At which pressure does the lattice parameter a of HgO (C2/c) come to 6.2154 Å, within 0.0090 Å? This is answered with rVV10 in the unnamed code. Runs are available only at 0, 1.5, 3, 4.5 and 6 GPa.

The first run, at 0 GPa, gives 6.4477 Å. The result so far is too high. Since pressure usually shortens the lattice parameters, the next setting is 1.5 GPa. It gives 6.3633 Å. A straight line through the last two runs reaches the target at about 4.1 GPa. The nearest setting available is 4.5 GPa. It gives 6.2431 Å. This is closer, but still short of the target. The next run goes on to 6 GPa. It gives 6.1960 Å. Neither 4.5 GPa nor 6 GPa reaches 6.2154 Å within the tolerance, though the target lies between their results. These two settings are neighbours, so no setting fits. Of the two, 6 GPa is closer, with 6.1960 Å. A straight line through both results meets the target near 5.4 GPa.